Using PBE+D3(BJ) in PySCF, I look for the thickness of a film with (001) faces at which the minimum direct gap of CsCl (rock salt) equals 4.68 eV, within 0.01 eV. All calculations start from structures relaxed with another method, PBEsol. Runs are available at 3.4, 6.9, 10.3 and 13.8 Å and at no other setting.

I start at 13.8 Å and get 4.71 eV. Too high on the first run, at a setting that cannot be pushed further: so the remaining candidates all lie on one side. The next run uses 6.9 Å and gives 4.65 eV. Since 6.9 Å and 13.8 Å bracket the target, my next run is at 10.3 Å, in between. It yields 4.68 eV. Close enough: the search finishes here, after three runs in total.

Here are all of these runs in one table, in the order I carried them out.

| thickness (Å) | minimum direct gap (eV) |
|---|---|
| 13.8 | 4.71 |
| 6.9 | 4.65 |
| 10.3 | 4.68 |